Finding the biaxial strain in the (010) plane that gives TiSiO4 (Cmmm) a target mean nearest-neighbour distance

At which biaxial strain in the (010) plane does TiSiO4 (Cmmm) attain a mean nearest-neighbour distance of 1.801 Å, within 0.002 Å? PBEsol calculations in VASP 6.6.1 address this. Runs are available at -2.25, -1.5, -0.75 and 0 % and at no intermediate values.

Initially, at 0 %, the value is 1.826 Å.

Because stretching a crystal usually moves its atoms apart, a result that is too high points to -0.75 % as the next setting. This run gives 1.813 Å.

Next comes -1.5 %, the setting closest to the linear estimate of about -1.44 %. It gives 1.801 Å.

This value is within the tolerance, and the search stops here after three runs.